**Selecting one of the crystals that contain yttrium by its Debye temperature**

Calculations with PET-MAD-S 1.6 in UPET 0.3.1 are run on 10 crystals that contain yttrium, one after the other, until one has a Debye temperature of 418.57 K within 20.00 K. For each candidate, the mean atomic mass is known in advance. The values are:

```
candidate	mean atomic mass (u)
Y3ScP4 (Pm-3m)	54
YSc2InN4 (Pmm2)	44
Y6AlGaC2 (Fm-3m)	65
YCuS2 (I-42d)	54
YSc2In2N5 (Imm2)	48
Y2Re4SiGeC2 (Amm2)	105
YMgAg (P6_3/mmc)	74
YAl2InN4 (P3m1)	39
Y3CuN (Pm-3m)	69
YPb2 (P6/mmm)	168
```

Earlier results for crystals that contain yttrium show that those with a higher mean atomic mass mostly have a lower Debye temperature. This guides the choice.

The first candidate is Y3CuN. Its Debye temperature comes out at 368.56 K. This is too low. A crystal with a lower mean atomic mass is next: Y3ScP4, with 54 u. It gives 452.64 K. Linear estimate: a mean atomic mass of about 60 u. Nearest candidate left: Y6AlGaC2, with 65 u. Result: 430.03 K. This meets the target. Y6AlGaC2 gives 430.03 K. The search took three runs.